Here's the question. We have 13 crystals that contain arsenic. Which one has a band gap of 0.7 eV, within 0.1 eV? We calculate the band gap with HISS in the unnamed code, one candidate at a time. The geometries here were relaxed with r2SCAN first. These calculations used them as they were. The table lists the mean atomic mass for each candidate. We have those numbers already.

```
candidate     structure  mean atomic mass (u)
FeAsSe           P2_1/c                    70
CuSiAsS             R3m                    50
ZnGeAs2           I-42d                    72
GaIn2As2P         I-4m2                    80
GaIn4As2P3         Imm2                    77
In4As3P           P-43m                    89
BaRh2As2         I4/mmm                    99
AlGaSbAs           P3m1                    73
Al3GaInAs5          R3m                    64
InAs        zinc blende                    95
Hf4BiAsP2         P-6m2                   132
B3SbAsP            P3m1                    43
In4AsP3           P-43m                    78
```

For crystals that contain arsenic, a higher mean atomic mass mostly goes with a smaller band gap. That is what earlier results show. So it guides our choice.

1. The first run is In4AsP3, and it gives 1.5 eV.
2. Above target. Next is BaRh2As2, whose mean atomic mass is higher, at 99 u. We get 0.0 eV.
3. Draw a straight line through the last two results. Target at a mean atomic mass of about 89 u. So we take In4As3P, whose mean atomic mass is 89 u. That gives 1.0 eV.
4. From the last two points, a straight line gives a mean atomic mass of roughly 92 u. InAs is closest among the rest, at 95 u. We get 0.7 eV.

Good. This is the crystal we wanted.